Which biaxial strain in the (0001) plane brings the density of AlGaAsN (P3m1) to 4.852 g/cm³? We accept anything within 0.010 g/cm³. To find out, we run PET-MAD-S 1.6 in UPET. Nothing between the listed points is computed. The available settings are -3, -2, -1 and 0 %.

The first run is at 0 %. It gives 4.671 g/cm³.

The value came out too low. What we know is that stretching a crystal usually lowers its density. So -2 % is the sensible next step. It gives 4.813 g/cm³.

The last two runs define a straight line. That line reaches the target around -2.5 %. So we go to -3 %, which gives 4.886 g/cm³.

We have bracketed 4.852 g/cm³ between -3 % and -2 %. There is no setting between these two. Neither result is close enough. The best we have is -3 %, at 4.886 g/cm³. Interpolating linearly, the target would sit at about -2.5 %.